On the dependence of the mean nearest-neighbour distance of ZrHf2TiN4 (P2/m) on biaxial strain in the (001) plane

Calculations with PET-OMat-S, run in UPET, are used to locate the biaxial strain in the (001) plane at which the mean nearest-neighbour distance of ZrHf2TiN4 (P2/m) comes to 2.218 Å, with a tolerance of 0.002 Å. Calculations are available at -2, -1, 0, +1 and +2 % and at no other settings.

Starting at +1 % gives a value of 2.243 Å. It is known that stretching a crystal usually moves its atoms apart. Given a value that is too high, the search turns to 0 %, where the result is 2.234 Å.

According to a straight line through the two most recent results, the target lies at about -1.8 %. Since the nearest setting available is -2 %, the next run is made there and gives 2.217 Å. The target of 2.218 Å is thereby met within the tolerance, after three runs in all.